# Isotropic strain as a route to a target band gap in CuI (zinc blende)

For CuI (zinc blende), we seek the isotropic strain at which the band gap comes to 1.19 eV within 0.02 eV, using PBE calculations in the unnamed code. Calculations are available only at -3, -2.5, -2, -1.5, -1, -0.5, 0, +0.5, +1, +1.5, +2, +2.5 and +3 %, so the answer must be chosen from these settings.

The search begins at -2 % with a value of 1.27 eV. The value is too high so far, and the direction of change is not yet known, so +1 % is tried next. The result is 1.03 eV.

A straight line through the last two runs reaches the target near -1.00 %. The nearest available setting, -1 %, gives 1.18 eV. The result is within the tolerance, which ends the search after three runs.